Calculations with PET-OMat-S in UPET, one candidate at a time, look for a Young's modulus of 281 GPa within 10 GPa among 12 crystals of three elements. From previous calculations, the candidates have the following mean nearest-neighbour distances:

| candidate | structure | mean nearest-neighbour distance (Å) |
|---|---|---|
| Fe2CoNi | Imm2 | 2.48 |
| CuPd5Sn2 | Pmm2 | 2.77 |
| Al8Sb3As5 | Cm | 2.52 |
| Ta2Al5Rh | P4/mmm | 2.72 |
| GaAl3N4 | P-43m | 1.91 |
| Ni3AgN | Pm-3m | 2.07 |
| Ta4MoC5 | R-3m | 2.22 |
| NbMnSi2 | Pmn2_1 | 2.44 |
| FeRuSi4 | P4/mmm | 2.35 |
| W3Si5Ge | Cm | 2.62 |
| Si5GeC4 | Cm | 1.86 |
| Al3NiAg2 | P4/mmm | 2.67 |

Among crystals of three elements, those with a larger mean nearest-neighbour distance have mostly had a lower Young's modulus in earlier results, which guides the search. First candidate: Ni3AgN, 170 GPa. Since the result falls short, the next pick has a smaller mean nearest-neighbour distance: Si5GeC4 at 1.86 Å, yielding 279 GPa. Done after two runs: Si5GeC4 reaches 279 GPa.